Calculations with PBE in CP2K 2026.2 were run one candidate at a time to find which of 11 films with (100) faces gives an ionisation energy of 5.6 eV within 0.1 eV. Previously calculated band gaps of the candidates are listed below.

```
candidate         crystal structure             film  band gap (eV)
AlGa4P5(100)                   Imm2            5.8 Å          0.549
Nb2O5(100)                     C2/m           19.5 Å          1.327
ZrSe2(100)                   Pca2_1           10.0 Å          0.839
GaInN2(100)                  Pmn2_1            6.8 Å          0.894
Cd2HgTe2Se(100)               I-4m2            4.6 Å          1.562
Sc2GeTe2Se2(100)               Imm2            5.7 Å          0.689
CaTa2O6(100)               P4_2/mnm            4.9 Å          3.555
Si3GeSn2(100)                  Imm2  8.2 Å, H-capped          0.886
YTaO4(100)                    I-4m2            4.0 Å          4.421
GaAlN2(100)                  Pmn2_1            6.3 Å          2.243
ZrTi3O8(100)                   Cmmm            9.9 Å          1.508
```

For films with (100) faces, earlier results indicated that the ionisation energy was mostly higher where the band gap was larger. The search made use of this. A first calculation for Nb2O5(100) returned 5.8 eV. With the result too high, the search moved to a smaller band gap: GaInN2(100) (0.894 eV), which gave 5.5 eV. This crystal satisfied the criterion, and the search was closed.